Among 8 films with (11-20) faces, we look for a surface energy of 0.89 J/m² within 0.05 J/m². Candidates are run one after another with PBE in GPAW.

For each candidate, the mean nearest-neighbour distance from earlier calculations is as follows.

```
candidate          crystal structure   film  mean nearest-neighbour distance (Å)
K4BeAsP(11-20)                   R3m  8.5 Å                                2.699
In2BAs3(11-20)                  P3m1  6.1 Å                                2.324
LiNbS3(11-20)                    R3c  9.5 Å                                2.313
NaCoO2(11-20)                   R-3m  7.3 Å                                2.000
Ga2InSbAs2(11-20)               P3m1  8.6 Å                                2.548
Ti2NCl(11-20)                  P-6m2  7.5 Å                                2.165
KTiS2(11-20)                    R-3m  7.3 Å                                2.571
BP(11-20)                       R-3m  8.1 Å                                1.819
```

Among films with (11-20) faces, a larger mean nearest-neighbour distance has mostly gone with a lower surface energy in earlier results, and the search uses this as a guide.

First up is KTiS2(11-20): 0.29 J/m².

Too low. Moving to a smaller mean nearest-neighbour distance, we try LiNbS3(11-20) (2.313 Å) and get 0.23 J/m².

The rule of thumb fails for LiNbS3(11-20), whose result moved away from the target. Mean nearest-neighbour distance is not everything, so we keep going. With the result too low, we turn to NaCoO2(11-20), which has a smaller mean nearest-neighbour distance (2.000 Å). Result: 1.58 J/m².

The linear estimate from the last two results is a mean nearest-neighbour distance of about 2.160 Å. Ti2NCl(11-20), with 2.165 Å, is nearest among those left and gives 0.91 J/m².

This crystal is the one sought, so the search ends after four runs.